For GaInP2 (P-4m2), the biaxial strain in the (001) plane is sought at which the mean nearest-neighbour distance equals 2.4635 Å to within 0.0020 Å. The calculations use PET-OMat-S in UPET. Runs can be carried out at the following settings only: -1.5, 0, +1.5 and +3 %.

The first run, at -1.5 %, gives 2.4361 Å.

As stretching a crystal usually moves its atoms apart, and the present result is too low, the setting +1.5 % lies on the appropriate side. Its run gives 2.4641 Å. The target is 2.4635 Å, and this result falls within the tolerance. The search ends after two runs.